Biaxial strain in the (0001) plane required for a target mean nearest-neighbour distance in Cd4Te3Se (P3m1)

To find the biaxial strain in the (0001) plane giving Cd4Te3Se (P3m1) a mean nearest-neighbour distance of 2.764 Å (tolerance 0.002 Å), a series of PBEsol calculations was run in VASP 6.6.1. Only the settings -2, -1, 0, +1 and +2 % can be run.

The search starts at -1 %, with a result of 2.734 Å. The current result is too low. Since stretching a crystal usually moves its atoms apart, the next run uses +1 %, on the side this indicates. It gives 2.754 Å. A straight line through the last two runs reaches the target at about +2.0 %. The nearest available setting is +2 %, which gives 2.765 Å. This is within the tolerance, and the search ends.